**Tuning the mean nearest-neighbour distance of HSeC2 (C2/c) by pressure**

Target: mean nearest-neighbour distance of 1.368 Å for HSeC2 (C2/c), within 0.001 Å. Setting to vary: pressure. Calculations with rVV10 in the unnamed plane-wave code. We can compute at 0, 2, 4, 6 and 8 GPa and at no other settings.

Run 1, at 0 GPa, gives 1.374 Å. So far the value is too high. We know that pressure usually brings the atoms closer together. That points to 2 GPa, which gives 1.371 Å. From a straight line through the last two results: about 4.0 GPa. Nearest setting, 4 GPa, gives 1.368 Å. This is within the tolerance of the target. The search ends.